From a pool of 12 crystals that contain manganese, one candidate at a time is calculated with PBEsol in VASP 6.6.1, with the goal of finding a mean nearest-neighbour distance of 2.0932 Å to within 0.0300 Å.

The mean atomic mass, already known for every candidate, is listed below.

| candidate | mean atomic mass (u) |
|---|---|
| LaMnAg2 (P4/mmm) | 102.4 |
| TiMnB2O6 (R-3) | 22.0 |
| BaMnO3 (P6_3cm) | 48.1 |
| MnMoB2 (I-4m2) | 43.1 |
| Mn3Pd (Imm2) | 67.8 |
| Mn2Cd3Ni (P4/mmm) | 84.3 |
| La4Mn3RuSi4 (Pmm2) | 77.8 |
| MnSbO3 (R3m) | 44.9 |
| MnCo2B (Pnma) | 45.9 |
| Mn3GaCo3Ge (P4mm) | 60.5 |
| Mn2NCl (Cm) | 39.8 |
| Mn2NiPt (Cmmm) | 90.9 |

In the case of crystals that contain manganese, earlier work shows that a higher mean atomic mass is largely associated with a larger mean nearest-neighbour distance, and the search is steered accordingly. For the first candidate, TiMnB2O6, the calculated mean nearest-neighbour distance is 1.5193 Å. The result is below the target, so Mn3GaCo3Ge, with a higher mean atomic mass of 60.5 u, is calculated next and gives 2.4317 Å. Joining the two most recent results with a straight line indicates a mean atomic mass of roughly 46.2 u. MnCo2B, at 45.9 u, is the closest remaining choice and returns 2.0503 Å. The last two results, joined by a straight line, point to a mean atomic mass of about 47.5 u. Among the candidates left, BaMnO3 is nearest, with 48.1 u, and gives 2.0724 Å. Agreement with 2.0932 Å is achieved within the tolerance, identifying this crystal as the one sought.